# Screening single layers for a target electron affinity

Which of 15 single layers has an electron affinity of 3.39 eV within 0.10 eV is determined by PBEsol calculations in VASP 6.6.1, one candidate at a time. The band gap of each candidate is known from earlier calculations:

| candidate | band gap (eV) |
|---|---|
| GeSnPI | 1.0 |
| InCl | 2.6 |
| ZrTiSn2Se8 | 0.4 |
| SiSn2S6 | 1.2 |
| AlS | 1.8 |
| TlF | 3.5 |
| Cd3SiPb2Cl18 | 1.5 |
| SnPbI4 | 2.0 |
| MnBr2 | 1.3 |
| GeBr2 | 2.2 |
| ZrHf3Se8 | 0.4 |
| TiCdBr6 | 1.4 |
| Bi5SbSe9 | 0.7 |
| BePO3 | 3.1 |
| BiSb3Se2S4 | 0.7 |

For single layers, earlier results show that a larger band gap mostly goes with a smaller electron affinity, and the choice of candidates follows this.

We start with TiCdBr6, which gives 5.54 eV. This is too high, so a crystal with a larger band gap is next: BePO3, at 3.1 eV. It gives 3.54 eV. A straight line through the last two results puts the target at a band gap of about 3.2 eV. Of those left, TlF comes nearest (3.5 eV) and gives 2.27 eV. Of the values computed in three runs, the one for BePO3 (3.54 eV) came closest. By those results and the search rule, the wanted crystal should have a band gap between 3.1 eV and 3.5 eV. No untried candidate falls there, so the search ends without a result.